The candidates are 9 crystals of space group R-3m. The goal is a maximum zone-centre phonon frequency without LO shift of 736.09 cm⁻¹, within 20.00 cm⁻¹. We calculate the maximum zone-centre phonon frequency without LO shift of one candidate after another, with PBEsol in the unnamed plane-wave code.

Each candidate has a known mean nearest-neighbour distance from earlier calculations. See the table.

| candidate | mean nearest-neighbour distance (Å) |
|---|---|
| TiCrC2 | 2.06 |
| RhRu | 2.66 |
| ThP2C | 1.99 |
| Zr2CN | 2.30 |
| MgZrN2 | 2.23 |
| MgTiN2 | 2.10 |
| BaHfAs2 | 2.85 |
| Ba2N | 2.70 |
| MgHfN2 | 2.21 |

Among crystals of space group R-3m, earlier results link mean nearest-neighbour distance and maximum zone-centre phonon frequency without LO shift. A larger mean nearest-neighbour distance mostly means a lower maximum zone-centre phonon frequency without LO shift. We pick candidates on that basis.

1. Start with BaHfAs2. The result is 194.81 cm⁻¹.
2. This is too low, so we need a smaller mean nearest-neighbour distance. MgZrN2 has 2.23 Å. Its result is 626.31 cm⁻¹.
3. A linear estimate from the last two results gives a mean nearest-neighbour distance of about 2.07 Å. The closest remaining candidate is TiCrC2 (2.06 Å). Its result is 733.89 cm⁻¹.

This crystal fits. The search stops here.